Dependence of the density of Hf2SiC (Pmmn) on pressure

The aim is to find the pressure at which Hf2SiC (Pmmn) has a density of 10.84 g/cm³ within 0.04 g/cm³, using PBE calculations in the unnamed code. Runs are available only at 0, 3, 6 and 12 GPa.

The search starts at 0 GPa, where the value is 10.43 g/cm³. Because pressure raises the density, a value that is too low calls for a move toward 3 GPa. That run gives 10.63 g/cm³.

The last two results, joined by a straight line, point to about 6.1 GPa. We run the nearest available setting, 6 GPa, and obtain 10.83 g/cm³. The search is complete after three runs, since this value is within the tolerance.